A target basal-plane product of resistivity and mean free path among crystals that contain nickel

The workflow calculates the basal-plane product of resistivity and mean free path of 11 crystals that contain nickel, one at a time. It stops when a result lies within 0.40 ×10⁻¹⁶ Ω m² of 9.01 ×10⁻¹⁶ Ω m². The calculations use PBEsol in VASP. Earlier calculations give the volume per atom for every candidate. They are listed below.

| candidate | volume per atom (Å³) |
|---|---|
| TiNi2Cu (R3m) | 11.88 |
| CaNi2P2 (I4/mmm) | 13.83 |
| Al2NiCu (P4/mmm) | 12.27 |
| CoNiCu2 (R-3m) | 10.83 |
| CoNi2Ru (P3m1) | 11.30 |
| NiIrGe (P4/nmm) | 13.05 |
| Hf2Al3Ni (R-3m) | 15.89 |
| Al3Ni2Ru (P4/mmm) | 12.29 |
| Al3CoNiRu (P4mm) | 12.12 |
| In2Ni3Sn (P-6m2) | 16.77 |
| Ni2B (I4/mcm) | 8.49 |

In earlier results for crystals that contain nickel, the volume per atom and the basal-plane product of resistivity and mean free path mostly rise together. Candidates with a larger volume per atom are therefore expected to have a larger basal-plane product of resistivity and mean free path. This guides the choice.

The search starts with TiNi2Cu. The result is 6.12 ×10⁻¹⁶ Ω m². This result is too low. The next candidate therefore has a larger volume per atom. It is NiIrGe, with a volume per atom of 13.05 Å³. Its result is 11.59 ×10⁻¹⁶ Ω m². Fitting a straight line to the last two results gives a volume per atom of about 12.50 Å³. Of the candidates left, Al3Ni2Ru is closest, with 12.29 Å³. It yields 8.80 ×10⁻¹⁶ Ω m². This crystal is the one that was looked for. The search ends here.